The question was at which share of Te replaced by Se the lattice parameter c of MgTe (wurtzite) reaches 7.42 Å, within 0.03 Å. I answered it with PBEsol calculations in VASP 6.6.1. Runs are possible at 0, 25, 50, 75 and 100 % and at no setting in between.

Starting at 50 %, the calculation gave 7.09 Å. It came out too low. To find out which way to go, I ran 75 % as well and got 6.94 Å.

Wrong direction. Going to the other side, at 0 %, gave 7.41 Å. That was close enough, so the search ended after three runs.

In case it helps, the table below has each of these runs, in the order they were made.

| share replaced (%) | c (Å) |
|---|---|
| 50 | 7.09 |
| 75 | 6.94 |
| 0 | 7.41 |